## Search over pressure for a prescribed mean nearest-neighbour distance of La2TiRuO6 (P4/mmm)

Using VASP 6.6.1 with r2SCAN, we determined which pressure brings the mean nearest-neighbour distance of La2TiRuO6 (P4/mmm) to 2.1023 Å, allowing a deviation of 0.0010 Å. Runs are available at 0, 2, 4, 6 and 8 GPa and at no other settings.

The initial setting of 2 GPa results in 2.0961 Å. Because pressure usually brings the atoms closer together, a result that is too low points towards 0 GPa. The calculation at that setting gives 2.1023 Å. This meets the target within the tolerance, and the search is therefore complete.